# Adjusting the pressure to set the band gap of GaSb (zinc blende)

We determine, through calculations with r2SCAN+D4 in VASP, the pressure at which the band gap of GaSb (zinc blende) equals 0.81 eV within 0.01 eV. Only the settings 0, 1, 2, 3 and 4 GPa were available for the calculations, and any answer must be drawn from them.

We begin at 0 GPa, which yields 0.48 eV.

With the first run at a limit of the range and its value too low, the search could move in one direction only. It turned next to 2 GPa, and the result was 0.74 eV.

Drawing a straight line through the last two results places the target near 2.5 GPa. The run at 3 GPa, the nearest possible setting, gives 0.81 eV.

This meets the target of 0.81 eV within the tolerance, and the search stops.